Target: a mean nearest-neighbour distance of 2.0138 Å ± 0.0300 Å. Candidates: 9 crystals of space group Cm. Method: r2SCAN, the unnamed code, one candidate per run. Known mean atomic mass of the candidates:

```
candidate,mean atomic mass (u)
AlGaW2S8,60.1
Cu2HgGeTeSeS2,83.9
Nb3Co6AgW3,99.4
LuAlGa2O6,43.7
Mg3Al2SnO8,26.7
MgZn6CdO8,41.1
InB5P6,29.6
Ta3WSi4Ge4,94.1
GaIn4Sb3As2,104.4
```

Among crystals of space group Cm, earlier calculations indicate that a higher mean atomic mass usually goes with a larger mean nearest-neighbour distance, and the search is guided accordingly.

First to be calculated is AlGaW2S8, with 2.3209 Å. This is too high, so a crystal with a lower mean atomic mass is taken next: InB5P6, with 29.6 u. It gives 2.0070 Å. The result matches the target of 2.0138 Å, so this crystal is the one looked for, found after two runs.